## Finding the pressure that gives SiC (P6_3mc) a chosen volume per atom

The question here is at which pressure the volume per atom of SiC (P6_3mc) reaches 9.979 Å³, to within 0.020 Å³. We answer it with PBEsol calculations in Quantum ESPRESSO 7.5. We can run calculations at 0, 4, 8 and 12 GPa and at no other settings.

A first calculation at 0 GPa yields 10.329 Å³. The value so far is too high. Since pressure lowers the volume per atom, the next run moves to 4 GPa, which gives 10.151 Å³. On a straight line through the two most recent points, the target would be met at about 7.9 GPa. The closest available setting, 8 GPa, gives 9.987 Å³. This meets the target of 9.979 Å³ within the tolerance, so no further runs are needed.